The band gap of SiGe (zinc blende) is to be brought to 0.679 eV, within 0.020 eV, by choosing the shear strain between [110] and [001]. Calculations use r2SCAN in GPAW. Only the settings 0, +1.8, +3.6 and +5.4 % are available for calculation.

At +3.6 %, the first run yields 0.569 eV. This value is too low. One run does not show which way to move, so a second run is made at +1.8 %. It gives 0.692 eV. The target is met within the tolerance. The search ends with this run. Interpolation between the runs puts exactly 0.679 eV at about +1.99 %.